The task is to pick from 12 crystals that contain copper one whose density of states near the Fermi level is 0.13 states/eV per atom, to within 0.02 states/eV per atom. I run PW91 calculations in FLEUR MaX-R8.1 for one candidate after another. I did not relax the structures again, as this had been done beforehand with r2SCAN.

I use the known mean atomic mass of the candidates, given in the following table.

```
candidate          mean atomic mass (u)
TlCu4Se3 (P4/mmm)                 86.93
KCu4Se3 (P4/mmm)                  66.27
Al4CuRh (Cmmm)                    45.73
AlCu (P-1)                        45.26
CuPbTe2 (P4/mmm)                 131.49
CuPbS2 (P4/mmm)                   83.72
Al2Cu (I4/mmm)                    39.17
CuPbSe2 (P4/mmm)                 107.17
NaCu4Se3 (P4/mmm)                 64.26
InCu3Ag2Sn2 (Pm)                  94.83
Ca2CuO3 (Immm)                    31.95
ZnCuSe2 (R3m)                     71.72
```

Earlier results for crystals that contain copper show that those with a higher mean atomic mass mostly have a higher density of states near the Fermi level. I use this to choose the next candidate.

I start with AlCu, whose density of states near the Fermi level comes out as 0.21 states/eV per atom.

The result is above the target. Next I try Ca2CuO3, whose mean atomic mass is lower (31.95 u), and obtain 0.12 states/eV per atom.

That matches the target of 0.13 states/eV per atom within the tolerance, so I stop here.